Here, PBE calculations in VASP 6.6.1 locate the share of In replaced by Al that gives In4BP5 (Cm) a mean nearest-neighbour distance of 2.2412 Å to within 0.0060 Å. Runs are possible at 0, 25, 50, 75 and 100 % only.

The search begins at 0 %, which yields 2.3443 Å.

The first result, from a setting at the end of the range, lies above the target. The remaining settings all lie on one side, and the search picks 50 % from them. This run returns 2.2650 Å.

By a linear estimate from the last two runs, the target lies at about 65 %. At the nearest setting, 75 %, the result is 2.2453 Å.

This meets the target of 2.2412 Å within the tolerance, so no further run follows.

The runs above are summarized in the next table, in the order in which they took place.

```
share replaced (%),mean nearest-neighbour distance (Å)
0,2.3443
50,2.2650
75,2.2453
```